## Looking through crystals of space group I-42m for the right formation energy

My goal was to find, among 15 crystals of space group I-42m, one whose formation energy comes to -3.037 eV/atom within 0.100 eV/atom. I ran PBE calculations in VASP 6.6.1 for one candidate at a time. I already had the volume per atom of every candidate from previous calculations, listed below.

| candidate | volume per atom (Å³) |
|---|---|
| LaTiAl2O6 | 10.28 |
| LaLuSc2O6 | 12.84 |
| La7Fe4Ni12 | 17.24 |
| Cu2HgSnSe4 | 25.63 |
| GaInTl2Se4 | 28.76 |
| Li2Cu2WS4 | 18.33 |
| Li3AsTe4 | 31.00 |
| LuScAl2O6 | 9.79 |
| SmIn2Co4Si4 | 15.65 |
| Cu2HgSnS4 | 22.02 |
| CaZrAl2O6 | 10.05 |
| TaGeSn2O8 | 11.14 |
| Cu2HgSnO4 | 14.71 |
| LuYIn2O6 | 13.46 |
| SrCaSn2O6 | 13.38 |

The choice was guided by earlier results on crystals of space group I-42m: those with a larger volume per atom mostly also have a higher formation energy. The first candidate was Cu2HgSnS4. Its formation energy is -0.292 eV/atom. That was too high. I tried LuScAl2O6 next, with a volume per atom of 9.79 Å³, which is smaller, and found -3.178 eV/atom. A straight line through the last two results puts the target at a volume per atom of about 10.39 Å³. Of the crystals left, LaTiAl2O6 comes nearest (10.28 Å³), and it gave -2.938 eV/atom. So this one fits, and I did not need to look further.